The aim is to find, among 12 crystals that contain boron, one with a longitudinal speed of sound of 4.71 km/s, within a tolerance of 0.10 km/s. The calculations use MACE-MPA-0 in MACE and are done one candidate at a time.

We already have the mean nearest-neighbour distance of every candidate from earlier calculations. These values are:

| candidate | mean nearest-neighbour distance (Å) |
|---|---|
| AlIn2BSb4 (P-4m2) | 2.623 |
| Ga3BP3N (Amm2) | 2.009 |
| WB2 (P6_3/mmc) | 1.937 |
| Co2W2BP (Pmn2_1) | 2.233 |
| NiPd7B4 (Cm) | 2.085 |
| BPO4 (I-4) | 1.483 |
| GaB3SbP3 (R3m) | 2.084 |
| AlGaB2O6 (R-3) | 1.508 |
| MnCo2Ni4PtB8 (Cm) | 1.947 |
| Ta3B2C (Amm2) | 2.011 |
| In2BP3 (P3m1) | 2.294 |
| In5BN6 (R3) | 1.924 |

Among crystals that contain boron, a larger mean nearest-neighbour distance has mostly gone with a lower longitudinal speed of sound in earlier results. We use this to pick the next candidate.

The first candidate is MnCo2Ni4PtB8, whose longitudinal speed of sound comes out at 6.46 km/s.

The result lies above the target, so the search moves to a larger mean nearest-neighbour distance. In2BP3, at 2.294 Å, gives 4.76 km/s.

This is the crystal we were looking for, and the search ends here.